Searching crystals of space group P6_3/mmc for a target density

The question here is which of 12 crystals of space group P6_3/mmc has a density of 10.11 g/cm³, within 0.40 g/cm³. The density is calculated with r2SCAN+rVV10 in the unnamed code, one candidate at a time.

Before the search, we already know the mean atomic mass of each candidate, as listed below.

| candidate | mean atomic mass (u) |
|---|---|
| Si | 28.09 |
| InTe | 121.21 |
| MgSc2N | 32.06 |
| AlInO3 | 37.96 |
| MoTe2 | 117.05 |
| NiSe2 | 72.21 |
| Ta2Al3Rh | 90.96 |
| MoS2 | 53.36 |
| VTe2 | 102.05 |
| IrRu3 | 123.86 |
| Rh | 102.91 |
| VS2 | 38.35 |

The choice is guided by what earlier results show for crystals of space group P6_3/mmc: where the mean atomic mass is higher, the density is mostly higher as well.

1. We start with MoS2. Its density is 4.90 g/cm³.
2. Too low. Moving to a higher mean atomic mass, the search takes Rh, at 102.91 u, which returns 12.56 g/cm³.
3. A straight line through the two latest results meets the target at a mean atomic mass of about 87.06 u, so the next candidate is Ta2Al3Rh, at 90.96 u. It yields 9.99 g/cm³.

Ta2Al3Rh meets the target with 9.99 g/cm³. The search took three runs.